This search looks for the biaxial strain in the (001) plane at which TiWSi2 (Pmm2) has a density of 8.38 g/cm³, within 0.01 g/cm³. Each run uses PBEsol in GPAW. Runs are available only at -1, 0, +1 and +2 %.

At 0 %, the first run gives 8.31 g/cm³. The last result was too low. The next setting was chosen on the side indicated by a known effect. That effect is that stretching a crystal usually lowers its density. With -1 %, the value is 8.38 g/cm³. The search finished after two runs. The last result is within the tolerance.